We looked for a density of 2.53 g/cm³, within 0.20 g/cm³, among 11 crystals of space group P3m1. One candidate at a time was calculated with PBE in the unnamed plane-wave code.

For all candidates, the mean atomic mass is known in advance, as listed below.

| candidate | mean atomic mass (u) |
|---|---|
| GaBi2Sb3S | 126.4 |
| Zn7O | 59.2 |
| NiPdIrWMo | 127.4 |
| Hf3SnS4 | 97.8 |
| Sc2BF2 | 27.7 |
| HgTe | 164.1 |
| AlIn2As3 | 80.2 |
| Al3WB2 | 47.7 |
| GaIn2P3 | 65.4 |
| Al3BP4 | 27.0 |
| Be3TeSe2 | 52.1 |

Earlier results for crystals of space group P3m1 show that those with a higher mean atomic mass mostly have a higher density. This trend guides the choice of candidates.

1. The first calculation, for Hf3SnS4, gave 6.42 g/cm³.
2. To lower the result, the next candidate needed a lower mean atomic mass. Al3WB2, with 47.7 u, gave 6.27 g/cm³.
3. The value was too high. The next candidate, Al3BP4, has a lower mean atomic mass of 27.0 u, and it gave 2.40 g/cm³.

It is therefore the crystal that was looked for. The search required three runs.